The aim is a lattice parameter a of 3.959 Å (tolerance 0.003 Å) for MgZnSeS (P3m1), to be reached by varying the share of Mg replaced by Cd. Calculations use PBE+D3(BJ)+U in VASP 6.6.1. Calculations are available only at 0, 33.3, 66.7 and 100 %.

The first run, at 33.3 %, gives 3.970 Å.

This is too high, and one run does not show which direction lowers it. A second run at 66.7 % gives 3.988 Å.

From a straight line through the last two runs, the target lies near 13 %. Running at the nearest setting, 0 %, yields 3.958 Å.

No further adjustment is required, as this result meets the tolerance.